Which biaxial strain in its plane brings the electron affinity of As2Te3 (single layer) to 4.49 eV, within 0.03 eV, was established by successive PBE+D3(BJ) calculations with Quantum ESPRESSO 7.5. The atomic positions and cell shapes had been optimized beforehand with r2SCAN. Calculations are available only at 0, +1.2, +2.4 and +4.8 %, so the search is confined to these settings.

The search begins at 0 %, where the value is 4.20 eV. With the first run placed at one end of the range of settings and its result too low, the remaining candidates all lay on one side, and the following run, at +2.4 %, gave 4.50 eV. That result falls within the tolerance, which brought the search to an end. The runs suggest, on interpolation, that exactly 4.49 eV is reached at about +2.32 %.